The task is to find the share of Ge replaced by Sn that gives GeS2 (P4_2/nmc) a lattice parameter a of 3.6165 Å within 0.0100 Å. Each run is an r2SCAN+D3(BJ)-ATM calculation in the unnamed code. Calculations can only be done at 0, 25, 50, 75 and 100 %.

A first calculation at 0 % returns 3.4768 Å. The opening run was at the limit of the settings and gave too low a value. All other settings are therefore on the same side, and 50 % came next. It returned 3.6201 Å. This is within tolerance: 3.6201 Å at 50 %, against a target of 3.6165 Å, reached in two runs. Interpolated, the exact target of 3.6165 Å corresponds to about 48.7 %.